Which of the 13 crystals that contain cadmium reaches a density of 7.3 g/cm³, within 0.2 g/cm³? The candidates are calculated in turn with PET-MAD-S 1.6, using UPET 0.3.1.

For all candidates, the mean atomic mass is known in advance:

```
candidate            mean atomic mass (u)
Cd2SnPb2S5 (R3m)                       92
La2TlCdAg4 (P4/mmm)                   128
Cd4TeSe3 (Pmm2)                       102
MgCd2HgS4 (Amm2)                       72
Zn5Cd3 (Pmm2)                          83
Mg2Cd3Te5 (I-4m2)                     102
MgCd2SeS2 (Imm2)                       65
CdAu (CsCl type)                      155
Mg3Zn6Cd3Se8S4 (Cm)                    65
MgCd2S3 (P6_3mc)                       58
ZnCdPb2As4 (I-4)                      111
Cd2SiGeN4 (P3m1)                       48
Zn3CdSeS3 (Amm2)                       60
```

In earlier results for crystals that contain cadmium, the mean atomic mass and the density mostly rise together: a higher mean atomic mass goes with a higher density. This is used to select the next candidate.

Starting with MgCd2S3, the density is found to be 3.9 g/cm³. The result falls short of the target. The next candidate therefore has a higher mean atomic mass: Cd4TeSe3 (102 u), which gives 5.6 g/cm³. According to a straight line through the last two points, the target lies at a mean atomic mass of about 146 u. The remaining candidate closest to this is CdAu (155 u), giving 13.6 g/cm³. A straight line through the last two results puts the target at a mean atomic mass of about 113 u. Of the remaining candidates, ZnCdPb2As4 comes nearest (111 u), and it gives 6.6 g/cm³. Since the value lies below the target, La2TlCdAg4 follows, with its higher mean atomic mass of 128 u. It yields 9.1 g/cm³. In total, five runs were carried out. Their results, like the rule used to choose candidates, indicate that the wanted crystal should have a mean atomic mass between 111 u and 128 u. Since no untried candidate lies within these bounds, the search stops at this point. The nearest value obtained was 6.6 g/cm³, for ZnCdPb2As4.